Target elastic constant C11: a search among crystals that contain copper

The question is which of 14 crystals that contain copper has an elastic constant C11 of 159 GPa, within 3 GPa. We calculate the elastic constant C11 one candidate at a time with SevenNet-0 in SevenNet 0.13.0.

From earlier calculations, the candidates have the following values of volume per atom:

| candidate | structure | volume per atom (Å³) |
|---|---|---|
| Cu2AgRu | P3m1 | 14.04 |
| Cu5Au3Sn8 | P-3m1 | 20.82 |
| Zn4CuO5 | I-4m2 | 12.28 |
| Cu2Ge | antifluorite | 15.16 |
| MgCuO2 | R-3m | 9.70 |
| CaCuSi | P-62m | 18.71 |
| Al5Ni3CuRu | P4mm | 12.71 |
| AlCuAu | half-Heusler | 17.26 |
| Al4Ni3Cu | P4/mmm | 12.41 |
| Nd2CuS4 | I4/mmm | 21.28 |
| Al2Cu | antifluorite | 15.99 |
| CuAu5Sn6 | P-3m1 | 23.06 |
| In2CuSnO6 | P-6m2 | 12.96 |
| InNi2CuBi | P3m1 | 17.41 |

Among crystals that contain copper, those with a larger volume per atom mostly have a lower elastic constant C11, judging by earlier results. That shapes which candidate we try.

1. First up is Zn4CuO5, with an elastic constant C11 of 189 GPa.
2. Above target, so on to Cu2Ge, where the volume per atom is larger (15.16 Å³). It gives 108 GPa.
3. The straight line through the two most recent results hits the target at about 13.35 Å³ in volume per atom. Nearest remaining is In2CuSnO6, at 12.96 Å³, giving 155 GPa.
4. Linear estimate from the last two results: a volume per atom of about 12.77 Å³. Among the candidates left, Al5Ni3CuRu is closest (12.71 Å³) and gives 175 GPa.

No hit this time. With a target of 159 GPa and the rule we searched by, the volume per atom we need lies between 12.71 Å³ and 12.96 Å³, and none of the untried candidates falls inside it. This is after four runs. The closest value on record is In2CuSnO6's, 155 GPa.